# Screening crystals of space group P-6m2 by elastic constant C44

Our goal is an elastic constant C44 of 24.2 GPa, within 0.9 GPa, among 9 crystals of space group P-6m2. We run PET-OMat-S+D3(BJ) in UPET on one candidate at a time. For each candidate, the formation energy is known from previous calculations:

```
candidate	formation energy (eV/atom)
CsZnSb	-0.32
Ca3Se2S	-2.10
GaInSeS	-0.55
Al2B2AsPN2	-0.31
In2TeSe	-0.37
Ba3Se2S	-2.07
WMo3S8	-1.00
Sr3Se2S	-2.12
InTe	-0.29
```

Among crystals of space group P-6m2, a higher formation energy mostly goes with a lower elastic constant C44, according to earlier results. That helps us decide which candidate to try.

For In2TeSe, the first crystal we try, the result is 7.5 GPa. The value is below the target, so we go to a lower formation energy. Ba3Se2S, with -2.07 eV/atom, gives 24.6 GPa. That matches the target within the tolerance, and the search ends with this crystal.